## Finding the strain along [001] under uniaxial stress that gives GeO2 (rutile) a chosen volume per atom

To find where the volume per atom of GeO2 (rutile) equals 9.121 Å³ within 0.004 Å³, we vary the strain along [001] under uniaxial stress and calculate each setting with LDA in CP2K. We compute this quantity only at -1.5, -0.75, 0, +0.75 and +1.5 %.

We start at 0 % and obtain 9.077 Å³. So far the value is too low. The known trend that stretching a crystal usually gives it more volume points toward +0.75 %, and the run there produces 9.098 Å³. A linear estimate from the last two runs puts the target near +1.57 %, so we run at +1.5 %, the closest available setting, and obtain 9.120 Å³. This run satisfies the tolerance and completes the search.